The task is to find, among 15 crystals that contain germanium, a crystal whose minimum direct gap is 2.188 eV, allowing a deviation of 0.200 eV. We calculate the candidates one after another with rSCAN in VASP. It should be mentioned that the crystal structures were taken from an earlier relaxation with PBE. Before we begin, we collect the known values of mean atomic mass for all candidates in a table.

| candidate | structure | mean atomic mass (u) |
|---|---|---|
| SiGe3SnPbN8 | Pm | 49 |
| MgGeSeS | R3m | 52 |
| ZnGeN2 | Pna2_1 | 42 |
| HfSiGe3SnN8 | Pm | 47 |
| GePb5Se2S4 | C2/m | 116 |
| Zr2HfGeO8 | Cm | 47 |
| ZrHf2GeO8 | Pmm2 | 54 |
| MgGe2PbN4 | Cm | 54 |
| Si5GeN8 | R-3m | 23 |
| Ge3Sn2Te5 | C2/m | 109 |
| Si2GeN4 | P2_1/m | 26 |
| Si2GeO6 | C2 | 25 |
| SiGeO4 | F-43m | 27 |
| SiGe | P3m1 | 50 |
| Si4GeSnN8 | R3m | 30 |

Within crystals that contain germanium, earlier results show that the minimum direct gap is mostly smaller when the mean atomic mass is higher. This observation guides the choice that follows. The first candidate is SiGe3SnPbN8, with a calculated minimum direct gap of 0.962 eV. The result lies below the target. We therefore turn to SiGeO4, which has a lower mean atomic mass of 27 u, and obtain 4.826 eV. A linear estimate from the last two results suggests a mean atomic mass of roughly 42 u. Among those left, ZnGeN2 is the nearest, at 42 u. Its result is 2.054 eV. This crystal meets the target within the tolerance, which concludes the search.